We want the volume per atom of In5Ag4Au3 (Cm) to be 20.620 Å³, within 0.020 Å³. The question is which biaxial strain in the (010) plane gives this. Calculations with optB88-vdW in SIESTA answer it. The allowed settings are -2.25, -1.5, -0.75 and 0 %. We cannot run a calculation at any other setting.

First, a run at 0 %. This gives 21.085 Å³. The value so far is too high. We know that stretching a crystal usually gives it more volume. So the next setting is -1.5 %, on the side this points to. It gives 20.785 Å³. The last two runs define a straight line. On it, the target lies at roughly -2.32 %. The closest setting we can use is -2.25 %, which gives 20.629 Å³. The target of 20.620 Å³ is reached within the tolerance. The search ends after three runs.